## Finding the biaxial strain in the (001) plane that gives PbZrO3 (P4mm) the right maximum zone-centre phonon frequency without LO shift

To settle which biaxial strain in the (001) plane yields a maximum zone-centre phonon frequency without LO shift of 586 cm⁻¹ for PbZrO3 (P4mm), within 2 cm⁻¹, a series of PET-MAD-S 1.6 calculations was run in UPET 0.3.1. Because runs can only be performed at -2.25, -1.5, -0.75 and 0 %, the question comes down to choosing among these settings.

A first calculation at −0.75 % yields 558 cm⁻¹. This result is below the target, and one run alone cannot show which way the setting should move, so the next run is made at 0 %, giving 554 cm⁻¹.

Since the last step led in the wrong direction, the next calculation goes to the opposite side, at −2.25 %, and yields 586 cm⁻¹. This is within the tolerance of the target value, so no further runs are needed.

For reference, all of these runs are collected here in the sequence in which they were made.

```json
[
  {"strain (%)": -0.75, "max. phonon at Γ, no LO shift (cm⁻¹)": 558},
  {"strain (%)": 0, "max. phonon at Γ, no LO shift (cm⁻¹)": 554},
  {"strain (%)": -2.25, "max. phonon at Γ, no LO shift (cm⁻¹)": 586}
]
```